# Strain normal to the plane of AlCu3 (Fm-3m) as a function of biaxial strain in the (110) plane

This section finds the biaxial strain in the (110) plane giving AlCu3 (Fm-3m) a strain normal to the plane of -0.42 %, within 0.09 %, using WC calculations in SIESTA 5.4.2. The data set contains runs at -1.5, -0.75, +0.75 and +1.5 % and at no other settings.

At -1.5 %, the first calculation yields 0.94 %. -0.75 % is chosen next. The value so far is too high, and a crystal that is stretched in a plane usually gets thinner across it. The run with -0.75 % gives 0.45 %. A straight line through the last two runs reaches the target at about +0.58 %. The nearest available setting is +0.75 %, which gives -0.45 %. That lies within the tolerance, so no further runs are made.

All runs, in chronological order:

```
strain (%)	normal strain (%)
-1.5	0.94
-0.75	0.45
0.75	-0.45
```